Which of these 11 crystals of space group P3m1 has an elastic constant C44 of 10.50 GPa, within 2.00 GPa? Each candidate is calculated in turn, with PET-MAD-S 1.6 in UPET.

We start from known values. Earlier calculations give the following volume per atom for the candidates:

| candidate | volume per atom (Å³) |
|---|---|
| CsHfTlF6 | 18.382 |
| Ga3SbAsN | 20.593 |
| CdHg2Te2S | 32.053 |
| Al2In4As5P | 26.067 |
| Al3CuIrMo3 | 15.608 |
| Sc3AlIn2N6 | 14.105 |
| CdSiAs2 | 24.914 |
| AlWCN | 11.724 |
| Al6AsP5 | 20.908 |
| TiWC | 12.447 |
| Zn5HgTe5S | 28.076 |

In crystals of space group P3m1, the elastic constant C44 is mostly lower where the volume per atom is larger. Earlier results show this, and we use it to choose.

1. AlWCN is calculated first. It gives 54.26 GPa.
2. Too high. Next comes a crystal with a larger volume per atom, Al2In4As5P (26.067 Å³). Result: 25.39 GPa.
3. The result is above the target. So the next pick is CdHg2Te2S, with a larger volume per atom of 32.053 Å³. It gives 10.42 GPa.

This is the crystal that was sought.